For 10 films with (110) faces, the electron affinity is computed candidate by candidate with vdW-DF-cx in SIESTA 5.4.2 until one reaches 4.885 eV within 0.100 eV.

For each candidate, the band gap is available from earlier calculations and is given in the table below.

```
candidate       crystal structure                     film  band gap (eV)
AgCl(110)                       –  10 Å, Ag at the surface            1.0
Li2O(110)            antifluorite                   13.1 Å            3.6
Si(110)                   diamond          7.7 Å, H-capped            1.2
LiAlF4(110)                 P-43m                    8.8 Å            6.6
Cu2Ag3Cl5(110)                  –  10 Å, Cu at the surface            0.8
CaTe(110)                       –   9 Å, Ca at the surface            1.8
CaMgTe2(110)                    –   9 Å, Mg at the surface            0.9
ZnSnP2(110)                 I-42d                    6.0 Å            0.2
GaBi(110)             zinc blende                    4.5 Å            0.7
SiGe(110)             zinc blende          7.9 Å, H-capped            1.3
```

The selection is guided by earlier results for films with (110) faces: in these, the electron affinity mostly falls as the band gap rises.

Initial candidate: AgCl(110), with 4.377 eV. The last value lies below the target. Moving to a smaller band gap, ZnSnP2(110) (0.2 eV) is calculated, and 4.886 eV is obtained. With this result, the crystal matching the target of 4.885 eV is found.